**A target minimum direct gap sought across crystals of space group I-4m2**

The question considered is which of 15 crystals of space group I-4m2 reaches a minimum direct gap of 2.2 eV, with a tolerance of 0.1 eV. The minimum direct gap is computed candidate by candidate, with HSE06 in VASP 6.6.1. The crystal structures were relaxed beforehand with PBEsol. Listed below is the mean atomic mass of each candidate, which is known beforehand.

| candidate | mean atomic mass (u) |
|---|---|
| Si4GeSn | 50.61 |
| Hg5SeS4 | 121.02 |
| Al2BAsP2 | 33.61 |
| AlGa4As4P | 63.65 |
| ZrSnO4 | 45.66 |
| HfTiSiGeO8 | 37.92 |
| AlIn2As2P | 72.91 |
| Ga2InAs3 | 79.84 |
| Al5SbAs4 | 55.64 |
| Be4CdS5 | 30.88 |
| Al5As3P2 | 42.16 |
| LaYV2O8 | 38.14 |
| Ga3SbP2 | 65.48 |
| Ga2InP3 | 57.86 |
| Al2In3Sb5 | 100.72 |

Earlier results for crystals of space group I-4m2 show that those with a higher mean atomic mass mostly have a smaller minimum direct gap. This guides the choice of the next candidate.

1. Be4CdS5 is taken first. Its minimum direct gap comes out as 3.8 eV.
2. As the result exceeds the target, the next candidate should have a higher mean atomic mass. Ga2InP3, with 57.86 u, yields 2.2 eV.

As the result falls within the tolerance, this crystal is the one the search was for.